The goal is a mean nearest-neighbour distance of 2.388 Å for Zn2SeS (P3m1), within 0.001 Å. The setting varied is the biaxial strain in the (0001) plane. Calculations use SevenNet-0 in SevenNet 0.13.0. Calculations are restricted to the settings -0.8, 0, +0.8 and +1.6 %.

The first run is at +1.6 %. It gives 2.406 Å. The current value is too high. It is known that stretching a crystal usually moves its atoms apart. The search therefore moves to 0 %, which gives 2.395 Å. Fitting a straight line to the last two runs gives an estimate of -1.02 %. The run is made at -0.8 %, the nearest available setting. The result is 2.388 Å. This value lies within the tolerance. The search is complete after three runs.